**Finding the biaxial strain in its plane at which NbCrTe4 (single layer) reaches a set work function**

I search for the biaxial strain in its plane that gives NbCrTe4 (single layer) a work function of 4.877 eV (tolerance 0.010 eV), calculating with PBE in GPAW 26.7.0. Runs are possible at 0, +1, +2 and +4 % only, so I have to work with those points.

I start at 0 %, which gives 4.666 eV. Result of the first run too low, and that run used the extreme setting at its end of the range. So I can only move one way. +2 % gives 4.778 eV. From a straight line through the last two runs the target should lie at about +3.8 %. At +4 %, the closest I can use, I get 4.874 eV. This is close enough to 4.877 eV, and the search ends.